For Al3Sb2As (P3m1) we set out to find the strain along [0001] under uniaxial stress at which its volume per atom reaches 27.465 Å³, within 0.040 Å³, by calculation with PET-OMAD-S in UPET 0.3.1. The calculations could only be carried out at -3, -1.5, 0, +1.5 and +3 %, so the answer has to be read from these settings.

The first run, at 0 %, gave 26.986 Å³. The value obtained so far was too low, and since stretching a crystal usually gives it more volume, the search moved to +1.5 %, which gave 27.214 Å³. Drawing a straight line through the two most recent results puts the target near +3.2 %. We therefore chose +3 %, which is as close as the settings allow, and found 27.442 Å³. The target of 27.465 Å³ is therefore met at +3 %, where the value is 27.442 Å³, and three runs were needed to get there.